### A crystal with a set maximum gap near the Fermi level, sought among palladium-doped crystals

Among 12 palladium-doped crystals, one with a maximum gap near the Fermi level of 3.510 eV, within 0.100 eV, is to be found. Candidates are calculated one at a time with HSE06 in the unnamed code. Values of distance to the site's neighbours from earlier calculations are given for each candidate in the table below.

\begin{tabular}{lrrr}
\hline
candidate & crystal structure & defect & mean distance to neighbours (Å) \\
\hline
Hf3N4 & I-43d & Pd-doped, cell of 28 atoms & 2.37 \\
TiO2 & I4\_1/amd & Pd-doped, cell of 30 atoms & 1.97 \\
AlCuO2 & P6\_3/mmc & Pd-doped, cell of 32 atoms & 1.99 \\
CdSiP2 & I-42d & Pd-doped, cell of 40 atoms & 2.39 \\
HfSiO4 & I4\_1/amd & Pd-doped, cell of 48 atoms & 1.86 \\
Si2N2O & Cmc2\_1 & Pd-doped, cell of 60 atoms & 1.95 \\
MgO & rock salt & Pd-doped, cell of 54 atoms & 2.20 \\
BaNiO3 & P6\_3mc & Pd-doped, cell of 30 atoms & 1.98 \\
SiO2 & P3\_221 & Pd-doped, cell of 54 atoms & 1.89 \\
ZrO2 & P4\_2/nmc & Pd-doped, cell of 48 atoms & 1.99 \\
Si3N4 & P6\_3/m & Pd-doped, cell of 42 atoms & 1.97 \\
PtS & P4\_2/mmc & Pd-doped, cell of 32 atoms & 2.33 \\
\hline
\end{tabular}

Among palladium-doped crystals, a larger distance to the site's neighbours has mostly gone with a smaller maximum gap near the Fermi level in earlier results. The choice is guided by this. For Pd-doped PtS, taken first, the maximum gap near the Fermi level is 1.512 eV. Since the last value falls short of the target, a candidate with a smaller distance to the site's neighbours is chosen. Pd-doped AlCuO2 (1.99 Å) gives 1.103 eV. The result for Pd-doped AlCuO2 moved away from the target, against the rule of thumb. So the distance to the site's neighbours is not all that counts. The search continues. Since the last value falls short of the target, a candidate with a smaller distance to the site's neighbours is chosen. Pd-doped HfSiO4 (1.86 Å) gives 3.637 eV. A straight line through the last two points meets the target at a distance to the site's neighbours of about 1.87 Å. Pd-doped SiO2 is taken as nearest, at 1.89 Å, and gives 3.775 eV. Against the rule of thumb, Pd-doped SiO2 moved the result away from the target. Clearly the distance to the site's neighbours is not the only factor, and the search goes on. To bring the result down, Pd-doped Si2N2O is calculated next, with a larger distance to the site's neighbours of 1.95 Å. It gives 3.471 eV. This crystal meets the target. The search was completed in five runs.